A target maximum zone-centre phonon frequency without LO shift among crystals of space group R3m that contain lead

For 11 crystals of space group R3m that contain lead, SevenNet-l3i5 calculations in SevenNet determine the maximum zone-centre phonon frequency without LO shift one crystal at a time until one matches 211.22 cm⁻¹ within 20.00 cm⁻¹.

Earlier calculations supply these values of the mean nearest-neighbour distance for the candidates:

```
candidate  mean nearest-neighbour distance (Å)
HfNbPb2O6                                2.142
ZrNbPb2O6                                2.143
HfTiPb2O6                                2.075
HgPbSeS                                  2.904
TiNbPb2O6                                2.117
SnPbTeS                                  3.022
ZrHfPb2O6                                2.130
Si4PbC5                                  1.931
Ge4Sn5Pb                                 2.690
ZrSnPb2O6                                2.149
GaPd5Pb                                  2.634
```

In earlier results, crystals of space group R3m that contain lead whose mean nearest-neighbour distance is larger mostly show a maximum zone-centre phonon frequency without LO shift that is lower. The choice of candidates relies on this.

The search begins with HfNbPb2O6, which gives 710.70 cm⁻¹.

The result exceeds the target. We pick HgPbSeS, with a larger mean nearest-neighbour distance of 2.904 Å, and obtain 188.97 cm⁻¹.

To raise the value, the next candidate is Ge4Sn5Pb, with a smaller mean nearest-neighbour distance of 2.690 Å. It gives 222.89 cm⁻¹.

This crystal reaches the target of 211.22 cm⁻¹ within the tolerance, and the search stops.